### Screening crystals of space group Pm that contain silicon for a specified lattice parameter c

Sought: one of 9 crystals of space group Pm that contain silicon with a lattice parameter c of 6.67 Å, within 0.06 Å. Candidates are calculated one at a time with HSE06 in the unnamed plane-wave code.

For all candidates the mean atomic mass is known and listed below.

| candidate | mean atomic mass (u) |
|---|---|
| HfTi2WSi4 | 71 |
| SiGe4SnN8 | 39 |
| Si3Ge2SnN8 | 33 |
| ZrHfTi2Si4 | 60 |
| MgMnCu4Si2S8 | 40 |
| HfTi2NiSi4 | 56 |
| Si2Ge3SnN8 | 36 |
| HfTi2MoSi4 | 60 |
| Si5SnN8 | 27 |

Within crystals of space group Pm that contain silicon, earlier results show mean atomic mass and lattice parameter c mostly moving in opposite directions, a higher mean atomic mass with a smaller lattice parameter c. This guides the search.

HfTi2WSi4 is calculated first and gives 6.47 Å. The value lies below the target, so ZrHfTi2Si4 is chosen for its lower mean atomic mass, 60 u. It yields 6.70 Å. The result is within the tolerance. This crystal is the one sought, found after two runs.